Selecting from films that contain sulfur by electron affinity

We have 9 films that contain sulfur and want one with an electron affinity of 4.064 eV, within 0.090 eV. The electron affinity is calculated for one candidate at a time, with HSE06@PBE using GPAW 26.7.0. The crystal structures were relaxed beforehand with PBE, a different method from the one used for these values. Each candidate's band gap has been calculated before, and the values are summarised below.

```
candidate	crystal structure	film	band gap (eV)
Na2SO4(001)	Fddd	12.5 Å	6.464
GaInS3(10-10)	R32	7.4 Å	2.228
ZnS(10-10)	P6_3mc	13.3 Å	2.979
KLi2PS4(100)	I-42m	16.3 Å	3.482
Cd3TeSeS(010)	Imm2	8.9 Å	1.821
Mg3Te2S(10-10)	–	12 Å, S at the surface	3.101
Ba2SO(11-20)	P3m1	6.9 Å	2.998
Pb6SeS5(10-10)	P-3m1	7.4 Å	1.549
Pb3TeSeS(11-20)	P3m1	8.9 Å	1.726
```

Since earlier results for films that contain sulfur show that a larger band gap mostly goes with a smaller electron affinity, we can use the band gap to guide the choice. We begin with Pb3TeSeS(11-20). Its electron affinity comes out as 3.437 eV. Below the target: a smaller band gap is needed, and Pb6SeS5(10-10), at 1.549 eV, gives 4.002 eV. That is close enough to 4.064 eV, and the search ends with this crystal.